TiH2 (I4/mmm): share of Ti replaced by Hf required for a specified density of states near the Fermi level

Calculations with TPSS in VASP are used to find the share of Ti replaced by Hf at which TiH2 (I4/mmm) has a density of states near the Fermi level of 0.178 states/eV per atom, within 0.010 states/eV per atom. Before these calculations, all structures had been relaxed with PBEsol. Only the settings 0, 25, 50, 75 and 100 % are supported for runs.

The initial run is made at 75 % and gives 0.249 states/eV per atom. Too high, but a single run cannot show which way to move. The second run, at 25 %, yields 0.352 states/eV per atom.

The last step went the wrong way. The next run is at 100 %, on the other side, and gives 0.181 states/eV per atom. This is within the tolerance of the target, and the search ends after three runs.

The table below lists all runs described above, in the order in which they were made.

```json
[
  {"share replaced (%)": 75, "DOS within 0.4 eV of the Fermi level (states/eV per atom)": 0.249},
  {"share replaced (%)": 25, "DOS within 0.4 eV of the Fermi level (states/eV per atom)": 0.352},
  {"share replaced (%)": 100, "DOS within 0.4 eV of the Fermi level (states/eV per atom)": 0.181}
]
```